Screening crystals of space group Imm2 that contain arsenic for a target value of density of states near the Fermi level

Which of 9 crystals of space group Imm2 that contain arsenic has a density of states near the Fermi level of 0.196 states/eV per atom, within 0.010 states/eV per atom? Calculations with PBEsol in the unnamed code answer this, one candidate at a time.

For each of the candidates, the mean nearest-neighbour distance has been determined in previous calculations. The values are as follows.

| candidate | mean nearest-neighbour distance (Å) |
|---|---|
| Nb2AsP | 2.5423 |
| Ga3As2N | 2.1303 |
| TaNbAsP | 2.5386 |
| Ni4BiAs3 | 2.4163 |
| In2BAs3 | 2.2720 |
| AlInSbAs3 | 2.5800 |
| Ga2SbAsP2 | 2.4433 |
| AlGa2AsN2 | 2.0082 |
| La2Al2GaAs | 2.7220 |

Previous calculations on crystals of space group Imm2 that contain arsenic indicate that the density of states near the Fermi level is mostly higher where the mean nearest-neighbour distance is larger. This relation, limited to crystals of space group Imm2 that contain arsenic, is used to choose the next candidate.

The search starts with Ga2SbAsP2, and the result is 0.156 states/eV per atom. Being too low, this points towards a larger mean nearest-neighbour distance. The candidate TaNbAsP, with a mean nearest-neighbour distance of 2.5386 Å, gives 0.161 states/eV per atom. To raise the result, a crystal with a larger mean nearest-neighbour distance is chosen, namely AlInSbAs3 at 2.5800 Å, and it yields 0.307 states/eV per atom. The value is above the target, and the next candidate is therefore Nb2AsP, whose mean nearest-neighbour distance of 2.5423 Å is smaller. Its result is 0.173 states/eV per atom. The search ends after four runs without a crystal that meets the requirement. Both the values obtained and the guiding rule indicate that a mean nearest-neighbour distance between 2.5423 Å and 2.5800 Å would be needed, yet no untried candidate has a mean nearest-neighbour distance in that range. Of the crystals examined, Nb2AsP came nearest, with 0.173 states/eV per atom.